Which biaxial strain in the (0001) plane brings the density of MgZnO2 (R-3m) to 5.11 g/cm³, give or take 0.01 g/cm³? The answer comes from PBE calculations in VASP. Results are available for -2.4, -1.6, -0.8 and 0 %, and nowhere in between.

The first run, at −2.4 %, gives 5.29 g/cm³. It is known that stretching a crystal usually lowers its density. With the current value too high, the next setting is −1.6 %, and it gives 5.23 g/cm³. Drawing a straight line through the last two results puts the target near 0.00 %. The closest setting on offer, 0 %, gives 5.11 g/cm³. Since this lies within the tolerance of the target, no further runs are needed.